**The density of crystals that contain bromine: picking a crystal that meets a target**

We are looking for a density of 2.4 g/cm³, within 0.1 g/cm³, among 12 crystals that contain bromine. The density is calculated for one crystal at a time, with rVV10 in the unnamed code. Each candidate's mean atomic mass is known in advance and listed here.

```
candidate          mean atomic mass (u)
Mn2SbBr (P3m1)                     77.9
Mn2PBr (P3m1)                      55.2
CrSBr (Pmmn)                       54.7
MnNiBr2Cl2 (C2/m)                  57.4
CdFeBr4 (C2/m)                     81.3
SnBr2F2 (Cmmm)                     63.3
BiBrO (P4/nmm)                    101.6
SiSBr2 (C2/m)                      55.0
AgPbSBr (P4/nmm)                  106.8
MoPBr (P-6m2)                      68.9
TiCrBr2O2 (Pmm2)                   48.6
H3CBr (P2_1/c)                     19.0
```

This trend holds for crystals that contain bromine in earlier results: a higher mean atomic mass mostly comes with a higher density. It helps us decide which candidate to try.

The first candidate is Mn2PBr. Its density comes out as 4.1 g/cm³. Since the result exceeds the target, the next candidate has a lower mean atomic mass. This is TiCrBr2O2 (48.6 u), which gives 4.4 g/cm³. The result for TiCrBr2O2 moved away from the target, against the rule of thumb. So the mean atomic mass is not all that counts here. Since the result exceeds the target, the next candidate has a lower mean atomic mass. This is H3CBr (19.0 u), which gives 2.4 g/cm³. That matches the target of 2.4 g/cm³, so the search ends with this crystal.